**Crystals of space group P4mm that contain oxygen: selection by band gap**

Goal: a band gap of 1.7 eV, within 0.1 eV, among 8 crystals of space group P4mm that contain oxygen. Method revTPSS, program VASP, one crystal per run. Relaxation was done separately, with rev-vdW-DF2. Listed below: candidates and mean atomic mass (known beforehand).

```
candidate,mean atomic mass (u)
MgSn3O4,55.6
MgCuO2,30.0
MgPb3O4,88.7
MgGe3O4,38.3
MgPbO2,65.9
MgGeO2,32.2
MgSnO2,43.8
MgCu3O4,34.9
```

The choice of candidates relies on earlier results for crystals of space group P4mm that contain oxygen, in which a higher mean atomic mass has mostly come with a larger band gap. MgCu3O4 first. Result 0.0 eV. To bring the result up, MgPb3O4 is calculated next, with a higher mean atomic mass of 88.7 u. It gives 1.7 eV. This is the crystal sought. Search closed.